This section looks for the pressure that gives Li2O (antifluorite) a minimum direct gap of 5.16 eV, within 0.04 eV. All runs use PBE in the unnamed code. Calculations are available only at -2, -1, 0, 1.8, 4.2, 9, 18, 30, 45 and 60 GPa.

Run 1 is at 0 GPa and gives 5.23 eV.

The target is lower than this. To learn which way to go, a second run is made at 30 GPa. It yields 7.19 eV.

The straight line through the last two points gives -1.1 GPa. The nearest possible setting is -1 GPa. There the value is 5.14 eV.

The target of 5.16 eV is reached within the tolerance. The search ends after three runs.